The volume per atom of WMo3N4 (Cm) was calculated with the unnamed code at the PBEsol level for several values of the biaxial strain in the (010) plane, until a value of 9.76 Å³ was reached within 0.01 Å³. Only the settings -2.4, -1.6, -0.8 and 0 % could be sampled in the calculations.

A first run at 0 % gave 9.86 Å³. The value obtained so far was too high. Since stretching a crystal usually gives it more volume, the search moved to −1.6 %, which gave 9.68 Å³. A linear estimate based on the last two results places the target near −0.89 %. The closest available setting is −0.8 %, at which 9.77 Å³ was obtained. This result agrees with the target within the tolerance, so that no further runs were required.